Among 16 crystals that contain calcium, we look for a formation energy of −2.09 eV/atom within 0.10 eV/atom, running SevenNet-0 calculations in SevenNet 0.13.0 for one candidate at a time. The candidates and their volumes per atom, known from earlier calculations, appear in the table.

| candidate | structure | volume per atom (Å³) |
|---|---|---|
| Ca4CI4 | I4/mmm | 29.51 |
| CaAs2H4O8 | P-1 | 11.60 |
| CaHf2PbO6 | P4/mmm | 14.05 |
| CaZn2Si2 | Imm2 | 18.45 |
| Ca4Li7Al | P2/m | 26.50 |
| CaSn3 | Cu3Au type | 27.37 |
| Ca2ZrTiO6 | R3m | 13.29 |
| Ca2SbPSe6 | Fm-3m | 27.04 |
| SrCaRu2O6 | Amm2 | 12.00 |
| Ca2PbBr6 | P-3m1 | 31.89 |
| Ba2SrCaCu4Bi4 | C2/m | 28.97 |
| Ca2TiSnO6 | P4/mmm | 12.61 |
| CaMnFeP2 | I-4m2 | 14.72 |
| Ca3PbF8 | Pm-3m | 14.86 |
| Ca2AuBrO2 | R-3m | 20.69 |
| Ca3SbPO8 | R3m | 13.55 |

The search relies on earlier results for crystals that contain calcium, in which a larger volume per atom mostly comes with a higher formation energy. We start with Ca2TiSnO6, which gives −2.61 eV/atom. The result is too low, so we move to a crystal with a larger volume per atom: Ca3PbF8, with 14.86 Å³. It gives −3.51 eV/atom. Against the rule of thumb, Ca3PbF8 takes us further from the target. The volume per atom is clearly not all that counts, and we go on. To bring the value up, we take Ca4Li7Al, a crystal with a larger volume per atom of 26.50 Å³. The result is −0.06 eV/atom. A linear estimate from the last two results suggests a volume per atom of roughly 19.65 Å³. The closest remaining candidate is Ca2AuBrO2, with 20.69 Å³, whose calculation yielded −2.08 eV/atom. With this result the crystal matches −2.09 eV/atom, and the search stops after four runs.